## Search among crystals that contain aluminium for a target effective electron mass

Of 15 crystals that contain aluminium, one was sought with an effective electron mass of 0.54 mₑ, within 0.02 mₑ. The effective electron mass was calculated candidate by candidate, using PBE+D3(BJ) in CP2K. Structures used here came from an earlier relaxation with PBEsol. Values of band gap from earlier calculations, one per candidate:

```
candidate,structure,band gap (eV)
Al4InP5,R3m,1.2
Al2Ga3InN6,Cm,1.8
AlGa8InAs10,P-4,0.4
MgAl2O4,spinel,5.3
AlGaS3,Cm,1.3
Al5As2P3,R3m,1.4
LaAl2BiO6,P4_2/mcm,2.7
Al3Ga3Sb5P,Cm,0.4
Al8As7P,P3m1,1.7
Al4Ga2As5P,P3m1,1.1
AlGaB2N4,Cm,4.0
AlGa4AsP4,Imm2,1.5
AlF3,ReO3 type,7.5
AlGaInP3,P3m1,1.2
AlIn5As2P4,Cm,0.5
```

Earlier results for crystals that contain aluminium showed that those with a larger band gap mostly had a larger effective electron mass. This guided the choice of candidates. The search began with AlGaInP3. Result: 0.20 mₑ. Result too low. Moved to a larger band gap with MgAl2O4 (5.3 eV): 0.38 mₑ. The last result was below the target. Next was AlF3, chosen for its larger band gap of 7.5 eV, and it gave 0.55 mₑ. The value fell within the tolerance, so the search ended with this crystal.